Which of these 10 films with (100) faces has a surface energy of 0.502 J/m², within 0.050 J/m²? I calculated the surface energy with MACE-MPA-0+D3(BJ) in MACE, one candidate at a time. The table below gives the mean nearest-neighbour distance of each candidate, taken from earlier calculations.

| candidate | crystal structure | film | mean nearest-neighbour distance (Å) |
|---|---|---|---|
| CdBiS2Br(100) | C2/m | 19.9 Å | 2.63 |
| BaTeS2(100) | P-42_1m | 10.8 Å | 2.65 |
| Al4InSb4P(100) | I-4 | 4.8 Å | 2.61 |
| TaAlO4(100) | C2/m | 17.4 Å | 1.87 |
| GeSnO4(100) | Cmmm | 9.8 Å | 1.92 |
| CsCuO(100) | Cmcm | 5.9 Å | 2.17 |
| ZnSnO3(100) | C2/m | 6.3 Å | 1.97 |
| PbSbS2Br(100) | C2/m | 20.5 Å | 2.69 |
| ZrO2(100) | P4_2/nmc | 3.6 Å | 2.02 |
| ZnSiN2(100) | Pna2_1 | 7.9 Å | 1.76 |

For films with (100) faces, earlier results point to a pattern: a larger mean nearest-neighbour distance usually comes with a lower surface energy. That is what I went by here.

For ZrO2(100), the first one I calculated, the surface energy is 1.156 J/m².

Too high. I moved to Al4InSb4P(100), whose mean nearest-neighbour distance is larger at 2.61 Å, and got 0.899 J/m².

Since the result is above the target, I picked PbSbS2Br(100), with a larger mean nearest-neighbour distance of 2.69 Å. Its result is 0.395 J/m².

A straight line through the last two results puts the target at a mean nearest-neighbour distance of about 2.67 Å. The nearest candidate left is BaTeS2(100) (2.65 Å), and it gives 0.535 J/m².

This crystal fits the target within the tolerance, and I stopped the search after four runs.